The task is to determine the share of Cl replaced by Br that brings the lattice parameter a of Rb2TeCl6 (Fm-3m) to 9.9804 Å, allowing a deviation of 0.0300 Å. Each run is an LDA calculation in SIESTA. Consider only 0, 16.7, 50, 83.3 and 100 %, since runs at any other setting are not possible here.

We begin at 50 % and obtain 10.1638 Å. The first value lies above the target. A second run at 100 % is needed to find the direction, and it yields 10.4206 Å.

The line through the two most recent results meets the target at roughly 14 %. Rounded to an available setting, this is 16.7 %, giving 9.9791 Å. This meets the target of 9.9804 Å within the tolerance. The search ends after three runs.